## Protocol: the share of Ni replaced by Mn needed for a target lattice parameter a of ScNi5 (P6/mmm)

I want to find the share of Ni replaced by Mn at which ScNi5 (P6/mmm) has a lattice parameter a of 4.7894 Å, within 0.0020 Å. For this, I run MACE-MPA-0 calculations in MACE. The protocol allows runs at 0, 3.33, 6.67 and 10 % and at no other settings.

Run 1 is at 3.33 %. It gives 4.7792 Å.

The value is below the target, and one run does not show the direction. A second run at 6.67 % gives 4.7900 Å.

That meets the target of 4.7894 Å within the tolerance, and the search ends after two runs.